Finding the biaxial strain in the plane normal to [001] at which HfO2 (fluorite) reaches a target shortest interatomic distance

Calculations with r2SCAN in the unnamed code are used to determine the biaxial strain in the plane normal to [001] at which the shortest interatomic distance of HfO2 (fluorite) equals 2.163 Å, within a tolerance of 0.006 Å. Calculations can be carried out only at the following settings: -3.31, -0.55, 0, +0.28 and +1.57 %.

The run at 0 % serves as a starting point and gives 2.191 Å. It is known that stretching a crystal usually moves its atoms apart. With the present value too high, the search therefore continues with −3.31 %, and the result is 2.152 Å. The target lies between the results at −3.31 % and 0 %, so the next run is made at −0.55 %, between them. It gives 2.184 Å. The settings −3.31 % and −0.55 % are neighbours, and the target of 2.163 Å lies between their results, but neither result is within the tolerance. The closer of the two is −3.31 %, with 2.152 Å. A straight line between the two results reaches the target at about −2.36 %.